**Strain along [001] under uniaxial stress as a control on the uniaxial stress of NbH2 (fluorite)**

This search looks for the strain along [001] under uniaxial stress that brings the uniaxial stress of NbH2 (fluorite) to −4.69 GPa within 0.40 GPa. All runs use PBEsol in SIESTA 5.4.2. Runs are possible at -2.4, -1.2, +1.2 and +2.4 % only, so the answer has to be one of these settings.

Starting at +1.2 %, the calculation gives 2.15 GPa.

It is known that more stretching needs more tensile stress. With the current value too high, this points to −2.4 %, and the result there is −4.55 GPa. That result lies close enough to −4.69 GPa, so no further run is needed.